For GePb3S4 (P4/mmm), the volume per atom should reach 24.2 Å³, within 0.1 Å³. The task is to find the pressure at which this happens. Each run is a PET-MAD-S 1.6 calculation in UPET 0.3.1. Results can be computed for 0, 1, 2 and 3 GPa, but not for any other setting.

The first calculation is at 0 GPa. The result is 25.3 Å³. So far the result is too high. Since pressure lowers the volume per atom, the next setting should be 1 GPa. The run with 1 GPa gives 24.9 Å³.

Following a straight line through the last two points, the target lies near 2.7 GPa. The next run is therefore at 3 GPa. It gives 24.2 Å³. The target of 24.2 Å³ is met within the tolerance. The search took three runs.